## Candidate search for a specified band gap among crystals of space group I4mm

Calculations with r2SCAN in VASP were run on one candidate at a time to find which of 11 crystals of space group I4mm had a band gap of 0.67 eV, within 0.09 eV.

For each candidate, formation energy was available from earlier calculations and is shown here.

```
candidate       formation energy (eV/atom)
Cs2SnI5Br                           -1.285
Sr3HfSnO7                           -3.105
Hg2IBr                              -0.507
BaSrTi2O6                           -3.467
ZrHfN2O                             -2.473
W3MoO12                             -2.246
Ti3NbMoN5                           -1.460
HfTiNbC3                            -0.973
VMoO5                               -2.173
AlCuAg                              -0.094
BaMg3Nb2Al2O12                      -2.903
```

Candidates were picked using a trend seen in earlier results for crystals of space group I4mm, where those with a higher formation energy mostly showed a smaller band gap. Starting with ZrHfN2O, the result was 2.19 eV. The result was above the target, so the next candidate had a higher formation energy. This was Cs2SnI5Br (-1.285 eV/atom), which gave 0.55 eV. A straight line through the last two results gave about -1.372 eV/atom for the formation energy at the target. The candidate left closest to this was Ti3NbMoN5, at -1.460 eV/atom, and it gave 0.00 eV. Contrary to the rule of thumb, Ti3NbMoN5 moved the result away from the target. This showed that formation energy alone did not decide the outcome, and the search went on. To bring the value up toward the target, VMoO5 was taken next for its lower formation energy of -2.173 eV/atom. The result was 0.00 eV. Being too low, the value called for a crystal with a lower formation energy. W3MoO12, at -2.246 eV/atom, was chosen and gave 0.68 eV. This crystal was accepted as the one sought, which ended the search.